We search 15 crystals of two elements for an elastic constant C12 of 90.75 GPa. The tolerance is 5.00 GPa. Candidates are calculated one after the other with WC in Quantum ESPRESSO 7.5.

Known values of mean nearest-neighbour distance from earlier calculations:

```
candidate,structure,mean nearest-neighbour distance (Å)
Au2O,Pn-3m,2.03
ScS,rock salt,2.58
MgSc,CsCl type,3.09
Al2Co,antifluorite,2.43
ScN,rock salt,2.24
GaN,rock salt,2.12
HgS,zinc blende,2.55
Cu2Se,Pn-3m,2.22
CoSi2,fluorite,2.30
HgSe,zinc blende,2.66
YN,rock salt,2.43
Ag2O,Pn-3m,2.04
Al3Rh,Cu3Au type,2.72
InAs,rock salt,2.83
YP,rock salt,2.80
```

For crystals of two elements, mean nearest-neighbour distance and elastic constant C12 mostly move in opposite directions in earlier results. A larger mean nearest-neighbour distance therefore suggests a lower elastic constant C12.

We start with YP. It gives 27.52 GPa.

Since the value is too low, we try CoSi2. Its mean nearest-neighbour distance of 2.30 Å is smaller. The result is 159.74 GPa.

Linear estimate: a mean nearest-neighbour distance of about 2.56 Å. Nearest remaining candidate: HgS, at 2.55 Å. Result: 54.58 GPa.

Below the target, the search moves to a smaller mean nearest-neighbour distance and takes Al2Co (2.43 Å). This gives 86.20 GPa.

This is the crystal sought. In total, four runs were made.